I wanted to find the share of Zr replaced by Hf at which ZrSnS4 (Imma) had a mean nearest-neighbour distance of 2.5415 Å, to within 0.0003 Å, and ran PBEsol calculations in VASP to find it. Runs were possible at 0, 25, 50, 75 and 100 % and at no other settings.

The first run, at 75 %, gave 2.5407 Å.

The value was below the target, but a single run gave no direction, so I tried 50 % as well. That gave 2.5415 Å. The result was within the tolerance, which ended the search after two runs.